Finding the pressure that gives Al2SbAs (P4/mmm) a chosen lattice parameter a

We want to find the pressure at which Al2SbAs (P4/mmm) has a lattice parameter a of 3.8550 Å, give or take 0.0030 Å. To do so, we run calculations with r2SCAN in GPAW 26.7.0. Only the following settings can be computed: 0, 1, 2 and 4 GPa.

The search opens at 0 GPa, with a result of 3.9138 Å.

It is known that pressure usually shortens the lattice parameters. Because the result obtained so far is too high, the next run uses 1 GPa, and it yields 3.8975 Å.

A linear estimate from the last two runs puts the target near 3.6 GPa. The nearest setting we can use is 4 GPa, and it yields 3.8531 Å.

This result is within the tolerance, which brings the search to an end.

The following table gathers the runs from the account above, from first to last.

```
pressure (GPa)   a (Å)
0               3.9138
1               3.8975
4               3.8531
```